Among 12 crystals that contain yttrium, the search looks for a maximum zone-centre phonon frequency without LO shift of 371.5 cm⁻¹, within 20.0 cm⁻¹. Each candidate receives its own calculation with MACE-MPA-0 in MACE 0.3.16. For each candidate, the volume per atom is already known from earlier calculations:

```
candidate,structure,volume per atom (Å³)
La2Y2Al2O9,P3m1,13.22
YInB2N4,Cm,12.62
YSc3GaN5,I4mm,12.03
YNbO4,P2_1,12.53
YScN2,I4_1/amd,13.22
YAlOs3Si,P6_3/mmc,16.56
YAs,rock salt,24.94
CsYSO,Pmm2,30.81
YNbZn2O6,Cc,13.53
Y2TiO5,Cmcm,14.93
Y2AlRuO6,P4/mmm,11.33
La2YAlO6,P3m1,14.20
```

In earlier results for crystals that contain yttrium, the maximum zone-centre phonon frequency without LO shift is mostly lower when the volume per atom is larger. The candidates are chosen with this in mind. The search starts with YSc3GaN5, whose maximum zone-centre phonon frequency without LO shift comes out at 685.1 cm⁻¹. The result exceeds the target. The search moves to a larger volume per atom and takes YAlOs3Si (16.56 Å³), which gives 359.2 cm⁻¹. This matches the target of 371.5 cm⁻¹, and the search ends after two runs.